This search covers 13 crystals of two elements. It looks for a Young's modulus of 306.0 GPa, within 10.0 GPa. Each run is an AM05 calculation in VASP 6.6.1 for a single candidate. Earlier calculations give the volume per atom for every candidate. The table lists them.

```
candidate            volume per atom (Å³)
ZnS (zinc blende)                  19.402
GaN (wurtzite)                     11.344
ZrC (rock salt)                    12.698
ThNi2 (cubic Laves)                15.604
TiOs (CsCl type)                   14.281
CdCu (CsCl type)                   15.455
ZnSe (zinc blende)                 22.581
RuGe (CsCl type)                   13.467
BaB6 (Pm-3m)                       10.920
AlN (zinc blende)                  10.484
AlIr (CsCl type)                   13.317
AlSb (wurtzite)                    29.476
ZnO (zinc blende)                  11.907
```

Earlier results for crystals of two elements show a trend. Those with a larger volume per atom mostly have a lower Young's modulus. This guides the choice of candidates.

The first calculation is for ZnO. The result is 111.0 GPa. The result falls short. The search moves to a smaller volume per atom. The candidate is AlN, at 10.484 Å³. The result is 299.1 GPa. This crystal matches the target of 306.0 GPa. The search is complete after two runs.